Finding the right strain along [0001] under uniaxial stress for a target density in ZnGeN2 (R3m)

Using PBEsol in GPAW 26.7.0, I looked for the strain along [0001] under uniaxial stress at which the density of ZnGeN2 (R3m) equals 6.04 g/cm³ to within 0.01 g/cm³. I could only run the calculations at -2, -1, 0, +1 and +2 %, so the answer has to come from those settings.

I started at 0 % and got 5.97 g/cm³. So far the value was too low. It is well established that stretching a crystal usually lowers its density, so the next setting to try was -2 %, and it gave 6.04 g/cm³. This is within the tolerance, so the search is over.